**A crystal with the wanted change in volume per atom among zirconium-doped crystals that contain tantalum**

Which of 9 zirconium-doped crystals that contain tantalum reaches a change in volume per atom of 0.701 %, within 0.005 %? We compute candidates one by one using EAM in LAMMPS 22 Jul 2025. Earlier calculations supply the distance to the site's neighbours of the candidates. They appear in the following table.

| candidate | crystal structure | defect | mean distance to neighbours (Å) |
|---|---|---|---|
| TiTaNi4 | F-43m | Zr-doped, cell of 24 atoms | 2.8397 |
| TaCo2 | cubic Laves | Zr-doped, cell of 24 atoms | 2.8791 |
| TaMo | CsCl type | Zr-doped, cell of 32 atoms | 2.8281 |
| TiTaMo6 | P4/mmm | Zr-doped, cell of 32 atoms | 2.7881 |
| Ta15W | Pm-3m | Zr-doped, cell of 32 atoms | 2.9022 |
| TaWMo | I4mm | Zr-doped, cell of 27 atoms | 2.9825 |
| TaMo4 | I4/m | Zr-doped, cell of 25 atoms | 2.7792 |
| Ta | bcc | Zr-doped, cell of 32 atoms | 2.9094 |
| Ta5W4Mo | P4/mmm | Zr-doped, cell of 40 atoms | 2.8327 |

The choice follows a trend from earlier results: in zirconium-doped crystals that contain tantalum, the distance to the site's neighbours and change in volume per atom mostly rise together, so a larger distance to the site's neighbours points to a larger change in volume per atom.

We begin the search at Zr-doped TaMo, which yields 0.584 %.

Too low. We pick Zr-doped Ta with a larger distance to the site's neighbours of 2.9094 Å and obtain 0.700 %.

This is the crystal we want, and the search ends.